Task: find the pressure at which the change in volume per atom of Ti3SbO2 (P-3m1) reaches -3.16 %, within 0.20 %. Calculations with r2SCAN in the unnamed code answer this. Only the following settings are available for runs: 3, 6, 9 and 12 GPa.

The search begins at 9 GPa, with a result of -4.69 %. This is too low, and one run does not show which direction raises it. A second run at 6 GPa gives -3.25 %. This is close enough to -3.16 %. The search is complete.